At which share of Al replaced by Ti does Al2O3 (R-3c) reach a mean nearest-neighbour distance of 2.0172 Å, within 0.0070 Å? We answer that by running PBE calculations in Quantum ESPRESSO. Keep in mind that the choices are 0, 25, 50, 75 and 100 %. We can't do a run at any other setting.

First try: 0 %, which gives 1.8733 Å. Too low on the first try, and that was at the end of the range, so there is nothing further in that direction. We go to 50 %, which comes out at 1.9124 Å. That moved us toward the target but not all the way, so we push on to 100 %. It gives 2.0188 Å. That's within the tolerance of the target, so we can stop here. For the record, interpolation between the runs puts exactly 2.0172 Å at about 99.2 %.

The table below lists every run described so far, in the order it was made.

```
share replaced (%)	mean nearest-neighbour distance (Å)
0	1.8733
50	1.9124
100	2.0188
```